Target: a maximum zone-centre phonon frequency without LO shift of 287 cm⁻¹, within 20 cm⁻¹. Candidates: 9 crystals of four elements. Method: PET-MAD-S 1.6+D3(BJ) in UPET, one calculation at a time. The mean atomic mass is known for all of them. It is listed below.

```
candidate	mean atomic mass (u)
ScSb3Te4Se2 (Pm)	107.9
HfPtSe2S2 (Cm)	99.3
AlBPN (P3m1)	20.7
SiSnSe3S (P3m1)	69.3
Na2CdCl2F2 (P4/mmm)	38.2
Al6SbAsP4 (Pm)	40.2
Sc2GaB3N6 (Cm)	23.0
TiSn3Se2S6 (Cm)	62.9
Ga2Te2ICl (P2/m)	92.8
```

In crystals of four elements, the maximum zone-centre phonon frequency without LO shift is mostly lower where the mean atomic mass is higher. Earlier results show this, and we use it to choose.

First candidate: AlBPN, giving 810 cm⁻¹.

Too high. Next comes a crystal with a higher mean atomic mass, Ga2Te2ICl (92.8 u). Result: 368 cm⁻¹.

The last two results define a straight line. It meets the target near a mean atomic mass of 106.0 u. Closest left: ScSb3Te4Se2, at 107.9 u, giving 230 cm⁻¹.

Draw a straight line through the last two results. The target falls at a mean atomic mass of roughly 101.7 u. Next: HfPtSe2S2, with 99.3 u. It gives 348 cm⁻¹.

The search ends without a match. The results so far and the search rule place the wanted mean atomic mass between 99.3 u and 107.9 u. No untried candidate has a mean atomic mass in that range. The closest result was that of ScSb3Te4Se2, at 230 cm⁻¹.